For Fe2Ni3 (R-3m) we ask which biaxial strain in the (0001) plane gives a density of 8.78 g/cm³ within 0.02 g/cm³. The answer comes from a series of PBEsol calculations carried out in VASP. Only -0.75, 0, +0.75 and +1.5 % can be chosen as settings for a run.

At 0 %, the starting point, the result is 8.92 g/cm³. The value so far is too high. Since stretching a crystal usually lowers its density, the next run uses +1.5 %, which gives 8.74 g/cm³.

Between 0 % and +1.5 % the result crosses the target, so we go to +0.75 % and obtain 8.83 g/cm³. No available setting meets the target. The neighbouring settings +0.75 % and +1.5 % bracket 8.78 g/cm³, yet neither result is within the tolerance. We keep +1.5 % as the closest, with 8.74 g/cm³, and note that a straight line between the two results crosses 8.78 g/cm³ at about +1.17 %.